## Biaxial strain in the (001) plane and the density of Mn3PtN (P-4m2)

The aim is to find the biaxial strain in the (001) plane for which Mn3PtN (P-4m2) has a density of 11.149 g/cm³, to within 0.030 g/cm³. Calculations with PBEsol, carried out in VASP, serve this purpose. Calculations can be performed only at the following settings: -3.6, -2.4, -1.2 and 0 %.

An initial calculation at 0 % yields 10.978 g/cm³.

It is known that stretching a crystal usually lowers its density. As the value at this stage is too low, the search proceeds to −1.2 %, which gives 11.157 g/cm³.

The value falls within the accepted tolerance, which brings the search to an end after two runs.

Interpolating between the calculated points, the target of exactly 11.149 g/cm³ would be reached at approximately −1.15 %.